# Screening of oxygen vacancies in crystals that contain oxygen for a target defect formation energy

Among 9 oxygen vacancies in crystals that contain oxygen, we seek a crystal whose defect formation energy equals 3.02 eV to within 0.09 eV. Candidates are calculated one after the other with MACE-MPA-0, using MACE 0.3.16.

From earlier calculations, the maximum shift of a host atom of the candidates is as follows.

| candidate | crystal structure | defect | max. shift of a host atom (Å) |
|---|---|---|---|
| ZrHfTi2O8 | Cmm2 | O vacancy (site 4 of 4), cell of 23 atoms | 0.304 |
| Sr2HfSnO6 | C2/m | O vacancy (3-fold site), cell of 29 atoms | 0.376 |
| SiGeO4 | P2_1/c | O vacancy (next to 1 Ge and 2 Si), cell of 35 atoms | 0.194 |
| MgGa2O4 | Imma | O vacancy (next to 3 Ga and 1 Mg), cell of 27 atoms | 0.319 |
| Nb2O5 | – | O vacancy (site 1 of 5), sheet, cell of 27 atoms | 0.224 |
| ZrHf2TiO8 | Pm | O vacancy (site 6 of 8), cell of 23 atoms | 0.211 |
| Cd3SiO5 | P4/nmm | O vacancy (1-fold site), cell of 35 atoms | 0.499 |
| AlGaIn2O6 | P-6m2 | O vacancy (next to 3 Al), cell of 29 atoms | 0.220 |
| Zr2HfGeO8 | Pm | O vacancy (site 4 of 8), cell of 23 atoms | 0.496 |

Among oxygen vacancies in crystals that contain oxygen, a larger maximum shift of a host atom has mostly gone with a lower defect formation energy in earlier results, and the choice is made accordingly. The O vacancy in SiGeO4 is calculated first and gives 5.28 eV. Being above the target, the result points to a crystal with a larger maximum shift of a host atom. For the O vacancy in Zr2HfGeO8, with 0.496 Å, the calculation gives 3.68 eV. This is too high, so a crystal with a larger maximum shift of a host atom is taken next: the O vacancy in Cd3SiO5, with a maximum shift of a host atom of 0.499 Å. It gives 2.99 eV. The crystal thus meets the target of 3.02 eV, and no further candidate is examined.